This part concerns WSeS (P-6m2). Using r2SCAN+D3(BJ) calculations in the unnamed plane-wave code, I search for the biaxial strain in the (0001) plane at which its mean nearest-neighbour distance is 2.4741 Å, give or take 0.0008 Å. For this question I am limited to the settings 0, +0.8, +1.6 and +2.4 %, and I cannot place runs between them.

My first calculation was at 0 %. The result is 2.4576 Å.

The value so far was too low. Since stretching a crystal usually moves its atoms apart, I moved to +1.6 %, on the side this points to, and obtained 2.4687 Å.

A straight line through the last two runs reaches the target at about +2.38 %. The nearest available setting is +2.4 %, which gives 2.4745 Å.

Since this is within the tolerance, no further runs were needed.